So, for Bi2Te (P4/nmm): which pressure brings its change in volume per atom to −3.99 %, to within 0.10 %? We'll work it out with PBE+D3(BJ), using VASP. We can only run it at 0.5, 1, 1.5 and 2 GPa, so those are the settings to pick from.

Our first run is at 1 GPa, and it comes out at −2.16 %.

That's too high, and from one run we can't tell which way to go, so we try 2 GPa. It gives −3.99 %.

That's on target: 2 GPa gives −3.99 %, and it took two runs in total.